### Looking through crystals of space group Immm for a target density

Among 14 crystals of space group Immm, one with a density of 17.6 g/cm³, within 0.4 g/cm³, is wanted. The calculations are done with PBE in VASP, candidate by candidate. For every candidate, the mean atomic mass is already known. It is given in the following table.

| candidate | mean atomic mass (u) |
|---|---|
| PdRu2B4 | 50 |
| Ca2CuAs3 | 61 |
| KGa2 | 60 |
| K2ZrO2 | 40 |
| Os2Mo | 159 |
| Mg2S | 27 |
| TiTa2 | 137 |
| Be2Tl | 74 |
| CrMo2Si6 | 46 |
| InSbTe3 | 124 |
| GaAuC2N2 | 53 |
| SnH2 | 40 |
| Al2Cl2F | 29 |
| KNbO2 | 41 |

The choice of candidate is guided by earlier results for crystals of space group Immm, in which a higher mean atomic mass mostly came with a higher density. We begin with PdRu2B4. Its density comes out as 8.7 g/cm³. Since the result is below the target, we look for a higher mean atomic mass. InSbTe3, at 124 u, gives 5.9 g/cm³. Against the rule of thumb, InSbTe3 took us further from the target. The mean atomic mass is clearly not the only factor, so the search continues. Since the result is below the target, we look for a higher mean atomic mass. Os2Mo, at 159 u, gives 17.7 g/cm³. That is close enough to 17.6 g/cm³, and the search among the crystals is complete.